# Finding the right pressure for a chosen maximum zone-centre phonon frequency without LO shift in HC2 (P2_1/c)

Calculations with HSE06+D3(BJ), run in the unnamed code, are used here to find the pressure that brings the maximum zone-centre phonon frequency without LO shift of HC2 (P2_1/c) to 3248.36 cm⁻¹ within 3.00 cm⁻¹. Not every setting is open to calculation. Runs can be carried out at 0, 1, 2 and 3 GPa only.

The search opens at 0 GPa, with a result of 3225.91 cm⁻¹. A shortfall at the very edge of the range tells us where not to look. The search therefore continues on the one remaining side with 2 GPa, which returns 3269.64 cm⁻¹. A linear estimate puts the target at about 1.0 GPa. With 1 GPa as the closest available setting, the calculation returns 3248.67 cm⁻¹. That is within the tolerance, so the search ends after three runs.